Target: a minimum direct gap of 1.10 eV for In4Se3S (Cm), within 0.04 eV, set by biaxial strain in the (100) plane. Runs use r2SCAN+D3(BJ) in VASP. All calculations use structures relaxed earlier with PBE+D3(BJ). Settings other than -3, -1.5, 0 and +1.5 % are not available.

At 0 %, the first result is 0.80 eV.

The value is too low. With only one run, the direction is unknown, so −1.5 % is tried next and gives 1.09 eV. This meets the target within the tolerance, and no further runs are needed.